Calculations with LDA in VASP were used to find which of 9 crystals of two elements has a minimum direct gap of 0.701 eV, within 0.090 eV. We calculated one candidate at a time. The geometries come from an earlier relaxation with PBE+D3(BJ).

The mean atomic mass of each candidate is already known and is listed below.

```
candidate,mean atomic mass (u)
As2O3 (Pccn),39.57
Bi2S3 (R-3m),102.83
GaSe (P6_3/mmc),74.35
GaS (P6_3/mmc),50.89
NbCl5 (P2_1/c),45.03
AuBr (P4_2/ncm),138.44
Sb2S3 (C2/m),67.94
MoS2 (R3m),53.36
GeF2 (Pnma),36.88
```

Among crystals of two elements, a higher mean atomic mass mostly goes with a smaller minimum direct gap, according to earlier results. We use this to guide the search.

For the first candidate, Bi2S3, the minimum direct gap came out as 0.407 eV. With the result below the target, we turned to GaSe, whose mean atomic mass of 74.35 u is lower. It yielded 0.610 eV. A linear estimate from the last two results places the target near a mean atomic mass of 61.58 u. The closest remaining candidate is Sb2S3 (67.94 u), which gave 0.736 eV. It is therefore the crystal that was looked for. The search required three runs.